For Pd (fcc), which share of Pd replaced by Rh brings the lattice parameter a to 3.8757 Å, within 0.0050 Å? Each trial is a PBEsol calculation in Quantum ESPRESSO 7.5. The available settings are 0, 25, 50, 75 and 100 %. There are no runs at any other setting.

The first run is at 75 % and gives 3.8078 Å. 100 % next, since the result is too low and a single run shows no direction. It gives 3.7831 Å. Draw a straight line through the last two points: it hits the target near 6 %. We take 0 %, the closest setting, and get 3.8780 Å. Inside the tolerance. The search finishes after three runs.